## Biaxial strain in the (100) plane as a handle on the strain normal to the plane of Ga4Ru3 (C2/m)

We look for the biaxial strain in the (100) plane at which Ga4Ru3 (C2/m) has a strain normal to the plane of -1.24 %, within 0.10 %, using PET-MAD-S 1.6 in UPET 0.3.1. The set of possible settings is limited to -1, -0.5, +0.5 and +1 %.

We start at -1 % and obtain 1.52 %. The current result is too high. We know that a crystal that is stretched in a plane usually gets thinner across it, so we move to -0.5 %, and the value there is 0.82 %. A linear estimate from the last two runs puts the target near +0.97 %. We run at +1 %, the closest setting available, and get -1.19 %. This meets the target of -1.24 % within the tolerance, so no further runs are needed. In total the search took three runs.

For reference, here are all the runs in the order they were carried out.

| strain (%) | normal strain (%) |
|---|---|
| -1 | 1.52 |
| -0.5 | 0.82 |
| 1 | -1.19 |